# Surface energy of films that contain ruthenium: search for a target value

Which of 12 films that contain ruthenium has a surface energy of 2.00 J/m², within 0.04 J/m²? Candidates were calculated one at a time with MACE-MPA-0 in MACE 0.3.16. Values of the mean nearest-neighbour distance from earlier calculations are given below for all candidates.

```
candidate      crystal structure   film  mean nearest-neighbour distance (Å)
TiTaRu2(100)                Pmma  4.4 Å                                 2.63
RuS2(110)                   Pa-3  5.9 Å                                 2.22
TiNbRu2(110)              P4/mmm  4.3 Å                                 2.61
YRu2P2(100)               I4/mmm  4.0 Å                                 2.40
SrRuO3(001)                 Pnma  8.3 Å                                 2.06
Al6CuRu2(100)               C2/m  4.2 Å                                 2.60
NiRuSi4(101)              P4/mmm  6.4 Å                                 2.33
RuOsAs4(110)                P2/m  5.3 Å                                 2.43
NiRuSi2(100)                P2_1  9.2 Å                                 2.37
CoRuSiGe(110)               P4mm  4.4 Å                                 2.39
CoIrRu(100)                 Imm2  6.7 Å                                 2.54
CeRuPO(100)               P4/nmm  8.0 Å                                 2.26
```

Earlier results for films that contain ruthenium showed that those with a larger mean nearest-neighbour distance mostly had a higher surface energy. This guided the choice of candidates. First, CeRuPO(100) was calculated: 1.43 J/m². This was too low, so a crystal with a larger mean nearest-neighbour distance came next: RuOsAs4(110), whose mean nearest-neighbour distance was 2.43 Å. It gave 0.99 J/m². Against the rule of thumb, RuOsAs4(110) took the result further from the target. The mean nearest-neighbour distance was clearly not the only factor, and the search continued. Since the value fell short of the target, TiTaRu2(100), with its larger mean nearest-neighbour distance of 2.63 Å, was taken next, giving 2.00 J/m². This was the crystal that was sought, and the search stopped after three runs.